The maximum zone-centre phonon frequency without LO shift of BN (wurtzite) as a function of biaxial strain in the (0001) plane

The target is a maximum zone-centre phonon frequency without LO shift of 1119.4 cm⁻¹ for BN (wurtzite), within 1.0 cm⁻¹. We calculate with PBE in Quantum ESPRESSO to locate the biaxial strain in the (0001) plane that gives it. Runs are available at -2.25, -1.5, -0.75 and 0 % and at no other setting.

Our first run uses 0 % and returns 1110.3 cm⁻¹. The opening run at the edge of the range returns a value below the target. That leaves settings on one side only, and -1.5 % comes next, with a result of 1129.9 cm⁻¹. A straight line through the last two runs reaches the target at about -0.70 %. The nearest available setting, -0.75 %, gives 1119.9 cm⁻¹. This falls inside the tolerance, and no further run is needed.